Using HSEsol in the unnamed plane-wave code, we calculate the band gap of BaSrZrTiO6 (Pmm2) at several settings of the biaxial strain in the (001) plane, looking for the one that gives 3.697 eV within 0.010 eV. Before these calculations, the crystal structures had been relaxed with a different method, r2SCAN. Runs are available at 0, +1.5, +3 and +4.5 % and at no other settings.

Our starting point is 0 %, which gives 3.882 eV. The value from the first run, made at the end of the range, is too high. The remaining settings all lie on one side, so +3 % comes next. It yields 3.701 eV. This result is close enough to the target, so the search stops after two runs.